Which thickness of a film with (100) faces brings the electron affinity of MgZnO2 (Pmn2_1) to 3.44 eV, give or take 0.01 eV? The calculations below, done with PBEsol in Quantum ESPRESSO 7.5, settle it. Settings other than 4.9, 6.5, 8.2 and 9.8 Å could not be run, so only those values are covered.

A first run at 9.8 Å yields 3.66 eV. With the first run at the end of the range already too high, the search could only move one way. Running 6.5 Å gave 3.56 eV. Right direction, not far enough. Going further to 4.9 Å gives 3.44 eV. That matches 3.44 eV within tolerance, so the search is done.